**Finding a target band gap among crystals of space group C2**

Task: which of 14 crystals of space group C2 has a band gap of 0.831 eV, within 0.100 eV? We calculate the band gap with PBEsol in VASP, one candidate at a time. Earlier calculations give the formation energy of each candidate. The table lists them.

```json
[
  {"candidate": "CdHg2Se3", "formation energy (eV/atom)": -0.2789},
  {"candidate": "Ni3Sb2PBr", "formation energy (eV/atom)": -0.1806},
  {"candidate": "Nb6SiC2O3", "formation energy (eV/atom)": -0.9940},
  {"candidate": "Al4N3F3", "formation energy (eV/atom)": -2.0154},
  {"candidate": "AuPdSn4Bi4", "formation energy (eV/atom)": -0.1315},
  {"candidate": "Li3Cu5O4", "formation energy (eV/atom)": -0.9279},
  {"candidate": "Al2GaInB2Sb6", "formation energy (eV/atom)": 0.2228},
  {"candidate": "Ti2Si3Ge", "formation energy (eV/atom)": -0.6155},
  {"candidate": "Cd2As3P", "formation energy (eV/atom)": -0.0437},
  {"candidate": "AgAuSn3", "formation energy (eV/atom)": -0.0552},
  {"candidate": "Mg3ZnC4N8", "formation energy (eV/atom)": -0.4816},
  {"candidate": "MgZn5Al4N8", "formation energy (eV/atom)": -0.6338},
  {"candidate": "Ga2In4Sb3As3", "formation energy (eV/atom)": -0.1424},
  {"candidate": "AlGaAg2Se2S2", "formation energy (eV/atom)": -0.5615}
]
```

Among crystals of space group C2, the band gap is mostly smaller where the formation energy is higher. This is known from earlier results. We choose candidates with it in mind.

For Mg3ZnC4N8, the first candidate, the band gap is 3.761 eV. The result is too high. Next comes a crystal with a higher formation energy. We take Al2GaInB2Sb6 (0.2228 eV/atom) and get 0.000 eV. From the last two points, a straight line suggests a formation energy near 0.0672 eV/atom. We take Cd2As3P, which has -0.0437 eV/atom. The result is 0.392 eV. The linear estimate for the formation energy is about -0.3422 eV/atom. No crystal left matches it exactly. CdHg2Se3 comes closest with -0.2789 eV/atom and gives 0.592 eV. After four runs, no crystal was found. The results point to a formation energy from -0.4816 eV/atom to -0.2789 eV/atom. None of the remaining candidates falls in this window. CdHg2Se3 came closest, at 0.592 eV.